The question: which of 15 crystals of four elements has a minimum direct gap of 1.35 eV, within 0.09 eV? The minimum direct gap is calculated with PBEsol in Quantum ESPRESSO, for one candidate at a time. From earlier calculations we have the mean nearest-neighbour distance of all candidates. The table lists them.

```
candidate           mean nearest-neighbour distance (Å)
AlGaAu2S4 (I-4)                                  2.3243
CsCdN3O6 (R3)                                    1.5286
Al2CuAgCl8 (P-4)                                 2.2001
BaTiAl2O6 (R32)                                  1.9232
AlGa6InN8 (P-42m)                                1.9445
Al2Ga3Sb3P2 (Imm2)                               2.4558
GaInBP3 (Imm2)                                   2.2300
TlSn2SbO6 (Amm2)                                 2.1016
Ba2CuIO2 (R-3m)                                  2.3521
CsLiSnN2 (P-4m2)                                 2.2963
Zn4Hg4Se3S5 (Cm)                                 2.3982
Ca6SbPN2 (P4/mmm)                                2.5511
RbYTiO4 (I4mm)                                   2.1368
ZnCd2HgS4 (P-4m2)                                2.4572
YAlInN3 (P3m1)                                   2.2342
```

For crystals of four elements, earlier results link mean nearest-neighbour distance and minimum direct gap. Where the mean nearest-neighbour distance is larger, the minimum direct gap is mostly smaller. That steers the search.

First up is AlGa6InN8, with a result of 1.53 eV. The result is above the target. We move to TlSn2SbO6, with a larger mean nearest-neighbour distance of 2.1016 Å. Its result is 1.29 eV. That matches 1.35 eV. The search ends after two runs.